A survey of crystals that contain tungsten for a target maximum zone-centre phonon frequency without LO shift

Which of 15 crystals that contain tungsten attains a maximum zone-centre phonon frequency without LO shift of 340.38 cm⁻¹, within a tolerance of 30.00 cm⁻¹? Candidates are calculated in turn, at the MACE-MPA-0 level in MACE 0.3.16.

Previous calculations provide the mean nearest-neighbour distance for all of the candidates. These values are given below.

```
candidate         mean nearest-neighbour distance (Å)
Ta6WC7 (C2/m)                                   2.209
WMoN2 (P-3m1)                                   2.175
WP (WC type)                                    2.458
Ba2CaWO6 (Fm-3m)                                2.205
WSiGeO6 (P2)                                    1.707
TaWGe4 (P4/mmm)                                 2.741
PdPtW (Imm2)                                    2.746
WGeO5 (Pm)                                      1.887
RuWCN (Pmm2)                                    2.134
Al2NiW (Heusler)                                2.597
VWO5 (Pmn2_1)                                   1.837
CrWMoN3 (P3m1)                                  2.121
NbW2Mo2 (C2/m)                                  2.740
W4Mo3 (I4mm)                                    2.666
TiAl2W (Cmmm)                                   2.716
```

Which candidate to try is decided with reference to crystals that contain tungsten, for which earlier work shows that a larger mean nearest-neighbour distance is mostly accompanied by a lower maximum zone-centre phonon frequency without LO shift.

The calculation for Ta6WC7, the first candidate, yields 609.72 cm⁻¹. To lower the result, a candidate with a larger mean nearest-neighbour distance is needed, and Al2NiW (2.597 Å) is calculated next, giving 322.25 cm⁻¹. The target of 340.38 cm⁻¹ is matched to within the tolerance, and the search among the crystals stops here.